The biaxial strain in the (001) plane needed for a given minimum direct gap of Al2GaInN4 (Cm)

This section finds the biaxial strain in the (001) plane at which the minimum direct gap of Al2GaInN4 (Cm) comes to 1.56 eV, within 0.01 eV, using calculations with PBEsol in VASP. Calculations are available only at -2, -1, 0, +1 and +2 %.

Starting at −2 %, the result is 1.71 eV. The search began at the end of the range of settings, where the result came out too high. This leaves settings on one side only. With −1 % the calculation gives 1.70 eV.

The last step helped but fell short, so 0 %, further on, comes next. It yields 1.69 eV. Going further in the same direction, the next run is at +2 %, which gives 1.56 eV. This meets the target of 1.56 eV within the tolerance, which ends the search.

Each of the runs described so far appears in the table below, in the order in which it was carried out.

| strain (%) | minimum direct gap (eV) |
|---|---|
| −2 | 1.71 |
| −1 | 1.70 |
| 0 | 1.69 |
| 2 | 1.56 |